## PbSeO3 (P2_1/m): finding the biaxial strain in the (001) plane that gives the wanted band gap

Here the goal is a band gap of 3.844 eV for PbSeO3 (P2_1/m), within 0.005 eV, and the setting to vary is biaxial strain in the (001) plane. All runs use HSE06@PBE in GPAW. Structures came from an earlier relaxation with rVV10. Keep in mind that calculations could only be done for -1.6, -0.8, 0, +0.8 and +1.6 %.

The first run, at -1.6 %, gives 3.933 eV. With the first run at the end of the range already too high, the search could only move one way. Running -0.8 % gave 3.916 eV.

Right direction, not far enough. Going further to 0 % gives 3.894 eV. Drawing a straight line through the last two points puts the target near +1.82 %. At +1.6 %, the closest setting available, the result is 3.841 eV. That is within tolerance of the target, so the search stops here.